I wanted to find out which of 9 crystals that contain fluorine had a refractive index of 2.273, within 0.030. The candidates were calculated one at a time with r2SCAN in the unnamed plane-wave code. Before the search, the minimum direct gap of each candidate was collected from earlier calculations:

```
candidate           structure  minimum direct gap (eV)
ZnF2                   rutile                      4.3
PbClF                  P4/nmm                      3.9
CaClF                P6_3/mmc                      6.2
Ca2CdSe2F2              P-4m2                      2.5
CdF2                 fluorite                      4.3
RbMgF3       cubic perovskite                      8.5
SrF2                    P-62m                      7.7
RbCdF3       cubic perovskite                      5.6
Sr2Cu2SeSF2              P4mm                      1.9
```

Since earlier results for crystals that contain fluorine mostly paired a larger minimum direct gap with a lower refractive index, this was used to decide which candidate to try.

First, CaClF was calculated, giving a refractive index of 1.671. Since the result was below the target, I moved to a smaller minimum direct gap and took Sr2Cu2SeSF2 (1.9 eV). This gave 2.260. This matched the target of 2.273, and the search was stopped.